# Locating a target change in volume per atom among phosphorus-doped crystals that contain nitrogen

The search concerns 10 phosphorus-doped crystals that contain nitrogen, of which one with a change in volume per atom of 2.72 % (within 0.09 %) is wanted. Each change in volume per atom is calculated separately with r2SCAN+rVV10 in the unnamed code.

The table below lists the distance to the site's neighbours of the candidates as known from earlier calculations.

```
candidate	crystal structure	defect	mean distance to neighbours (Å)
KCSN	Pbcm	P-doped, cell of 32 atoms	1.587
GaN	zinc blende	P-doped, cell of 54 atoms	2.185
Y4HfN5	I4/m	P-doped, cell of 30 atoms	2.564
ZnGaNO	Pca2_1	P-doped, cell of 32 atoms	2.228
W2N3	P6_3/mmc	P-doped, cell of 40 atoms	2.460
NbMo3C2N2	P3m1	P-doped, cell of 32 atoms	2.332
Ti2AlN	P6_3/mmc	P-doped, cell of 32 atoms	2.249
CdSiN2	Pna2_1	P-doped, cell of 32 atoms	2.157
Mg3N2	P6_3/mmc	P-doped, cell of 70 atoms	2.468
ZrHf2Ta3N6	P3m1	P-doped, cell of 48 atoms	2.367
```

It is known from earlier results for phosphorus-doped crystals that contain nitrogen that the change in volume per atom is mostly smaller when the distance to the site's neighbours is larger. The search is directed accordingly. The first candidate is P-doped ZrHf2Ta3N6, for which a change in volume per atom of 2.17 % is obtained. This is too low, so a crystal with a smaller distance to the site's neighbours is taken next: P-doped ZnGaNO, with 2.228 Å. It gives 3.86 %. A distance to the site's neighbours of about 2.322 Å is estimated for the target by a straight line through the last two points. P-doped NbMo3C2N2, with 2.332 Å, comes nearest and yields 2.76 %. The crystal sought is thus found after three runs.